The question: at which biaxial strain in the (0001) plane does the volume per atom of WMoTe2Se2 (P3m1) reach 22.61 Å³, within 0.07 Å³? We answer it with rev-vdW-DF2 calculations in VASP. The setting is limited to a fixed set. It can take -2, -1, 0, +1 and +2 %, and nothing in between.

First run: 0 %. Result: 22.91 Å³. So far the value is too high. Physics helps here: stretching a crystal usually gives it more volume. The next run therefore uses −1 % and gives 22.57 Å³. Close enough. The search stops after two runs. To hit 22.61 Å³ exactly, the setting would be about −0.88 %. This is an interpolation between the runs.